Search over thickness of a film with (010) faces for a set band gap of Bi2O3 (P2_1/c)

The question is which thickness of a film with (010) faces brings the band gap of Bi2O3 (P2_1/c) to 3.07 eV, within 0.05 eV. Calculations with PBEsol in Quantum ESPRESSO answer it. The set of possible settings is limited to 4, 8.1, 12.1 and 16.2 Å.

At 8.1 Å, the first result is 2.35 eV. The value is too low, and one run gives no direction. So the next run is at 12.1 Å. It gives 2.10 eV. The last step went the wrong way. The next run is at 4 Å, on the other side. It gives 3.06 eV. This run, at 4 Å, hits the target with 3.06 eV.